We search 12 crystals that contain tin for a band gap of 1.9 eV, within 0.1 eV. Candidates are calculated one by one with PBE0 in VASP. The geometries come from an earlier relaxation with rev-vdW-DF2. We already have the mean atomic mass for all candidates. The table lists it.

| candidate | mean atomic mass (u) |
|---|---|
| Sn5O6 (P2_1/c) | 62.69 |
| ZnSnO2 (P4mm) | 54.02 |
| SnPb4Se4S (I4mm) | 129.55 |
| Sn2OF2 (C2/m) | 58.28 |
| MgSnO2 (P4/nmm) | 43.75 |
| ZrSnSe2S2 (P3m1) | 72.00 |
| ZnSn3O4 (C2/m) | 60.69 |
| Sn3Se5S (P3m1) | 87.01 |
| ZnCd2Sn3O6 (P4mm) | 61.86 |
| MoSnSe2S2 (P3m1) | 72.79 |
| SnO (Pmn2_1) | 67.35 |
| MgSn3O4 (R3m) | 55.55 |

Earlier results on crystals that contain tin show mean atomic mass and band gap moving in opposite directions in most cases. So a higher mean atomic mass points to a smaller band gap.

SnPb4Se4S is tried first. Its band gap is 1.0 eV. Since the value is too low, the next candidate has a lower mean atomic mass. That is Sn3Se5S, with 87.01 u. Its result is 1.9 eV. The target was 1.9 eV, and this crystal meets it. We stop after two runs.